Among 14 crystals that contain gallium, one with a band gap of 0.343 eV, within 0.060 eV, is sought. Calculations with PBE+D3 in VASP 6.6.1 are run one candidate at a time.

The candidates and their known mean atomic masses are listed below.

| candidate | structure | mean atomic mass (u) |
|---|---|---|
| Al3Ga2InAs6 | P31m | 65.4 |
| Ga3SbAs2 | I-4m2 | 80.1 |
| Ga4Te3Se | P3m1 | 92.6 |
| GaInS2 | P6_3mc | 62.2 |
| Ga2PN | P3m1 | 46.1 |
| Ga2AsP | R3m | 61.3 |
| GaIn2N3 | P-3m1 | 56.9 |
| Ga4Te2SeS | P3m1 | 80.6 |
| GaAlP2 | Pmc2_1 | 39.7 |
| GaAlAs2 | Pmc2_1 | 61.6 |
| Ga3InTe4 | P3m1 | 104.3 |
| Ga2SeS | P-6m2 | 62.6 |
| GaS | P6_3/mmc | 50.9 |
| GaTe | P6_3/mmc | 98.7 |

Among crystals that contain gallium, a higher mean atomic mass mostly goes with a smaller band gap. This follows from earlier results and guides the search.

Ga3InTe4 is the first candidate. It gives 0.191 eV.

Since the value is too low, we move to a lower mean atomic mass. The candidate is GaTe (98.7 u), which gives 0.178 eV.

The result for GaTe went the wrong way. The mean atomic mass is clearly not the only factor. The search goes on. Since the value is too low, we move to a lower mean atomic mass. The candidate is Ga4Te3Se (92.6 u), which gives 0.312 eV.

The result is close enough to the target of 0.343 eV. This crystal is the answer, found after three runs.